We have 10 crystals with the cubic Laves structure, and we want to find one with a maximum zone-centre phonon frequency without LO shift of 264 cm⁻¹, within 6 cm⁻¹. The maximum zone-centre phonon frequency without LO shift is calculated with r2SCAN in the unnamed plane-wave code, one candidate at a time. Here are the candidates together with their volumes per atom, taken from earlier calculations.

| candidate | volume per atom (Å³) |
|---|---|
| TaV2 | 14.905 |
| NbZn2 | 14.722 |
| NaIn2 | 27.320 |
| HfW2 | 18.188 |
| TaZn2 | 14.534 |
| ThRu2 | 18.539 |
| TiZn2 | 14.763 |
| V2Mo | 14.154 |
| TiCo2 | 11.861 |
| Cu2Au | 13.463 |

When we choose among the candidates, a pattern from earlier results helps. In crystals with the cubic Laves structure, those with a larger volume per atom mostly have a lower maximum zone-centre phonon frequency without LO shift. The first candidate is TiZn2. Its maximum zone-centre phonon frequency without LO shift comes out as 324 cm⁻¹. The result is above the target. Moving to a larger volume per atom leads to HfW2, whose volume per atom is 18.188 Å³. The calculation gives 267 cm⁻¹. This lies close enough to 264 cm⁻¹, so the search ends with this crystal after two runs.